**FeMoB (P-62m): matching a target net spin moment per atom by adjusting the share of Fe replaced by Co**

We want to find the share of Fe replaced by Co that brings the net spin moment per atom of FeMoB (P-62m) to 0.214 μB, give or take 0.020 μB, using PBEsol in GPAW. Runs can be done at 0, 33.3, 66.7 and 100 %, but not at any setting in between or beyond.

A first calculation at 100 % yields 0.057 μB.
The value from the first run, taken at one end of the settings, is too low. Settings on one side are all that is left to try. Next comes 33.3 %, giving 0.301 μB.
A straight line through the last two runs reaches the target at about 57 %. The nearest available setting is 66.7 %, which gives 0.208 μB.
That is close enough to the target of 0.214 μB, so the search ends after three runs.